For CdF2 (fluorite), the aim is a minimum direct gap of 4.310 eV, within 0.009 eV. The pressure is varied, and each setting is calculated with r2SCAN in GPAW 26.7.0. The accessible settings are limited to 0, 3, 6, 9 and 12 GPa.

The search begins at 0 GPa, which yields 4.239 eV. The first run used an extreme setting, and its value was too low. Only settings on one side therefore remain. The next run uses 6 GPa. It gives 4.333 eV. The target is enclosed by the runs at 0 GPa and 6 GPa. The setting 3 GPa lies between these and is tried next. It yields 4.290 eV. A linear interpolation between the results for 3 GPa and 6 GPa reaches the target of 4.310 eV at about 4.4 GPa. That point lies between two available settings. Neither of them meets the tolerance. The closest result is 4.290 eV, for 3 GPa.